**Looking among crystals of space group Pnma for a given shear modulus**

The question is which of 15 crystals of space group Pnma has a shear modulus of 18.68 GPa, within 2.00 GPa. We calculate the shear modulus one candidate at a time, with SevenNet-l3i5 in SevenNet 0.13.0.

From earlier calculations we already know the mean nearest-neighbour distance of every candidate. They are collected here.

| candidate | mean nearest-neighbour distance (Å) |
|---|---|
| BaSO3 | 1.79 |
| ZrSi | 2.61 |
| CuAsO | 1.90 |
| TiPtSi | 2.49 |
| LiTaGeO5 | 1.83 |
| HfSnO3 | 2.14 |
| Na2HIO | 1.94 |
| HfTaSi | 2.65 |
| ZrPtSi | 2.59 |
| HfPtSi | 2.57 |
| PtSi | 2.46 |
| NbReP | 2.48 |
| CoReP | 2.23 |
| In2SnO5 | 2.04 |
| CoAs | 2.30 |

We are guided by earlier results for crystals of space group Pnma, in which those with a larger mean nearest-neighbour distance mostly show a higher shear modulus.

First we calculate In2SnO5 and obtain 40.53 GPa.

We are above the target, so we move to a smaller mean nearest-neighbour distance and take LiTaGeO5 (1.83 Å). The result is 48.66 GPa.

With LiTaGeO5, the value went the wrong way despite the rule of thumb. Evidently the mean nearest-neighbour distance is not the only factor, and the search goes on. Since the value is too high, we pick a candidate with a smaller mean nearest-neighbour distance. That is BaSO3, at 1.79 Å, which yields 17.95 GPa.

The search is complete after three runs, since this crystal meets the requirement.